To find the strain along [001] under uniaxial stress at which the mean nearest-neighbour distance of MoSi3C4 (Cm) comes to 1.897 Å (within 0.001 Å), I ran MACE-MPA-0 calculations in MACE 0.3.16. Keep in mind that calculations could only be done for -3, -2, -1 and 0 %.

The first run, at 0 %, gives 1.903 Å. The value so far is too high. Since stretching a crystal usually moves its atoms apart, the next setting to try is -2 %, which gave 1.897 Å. With that, the target is met within tolerance and no further runs are needed.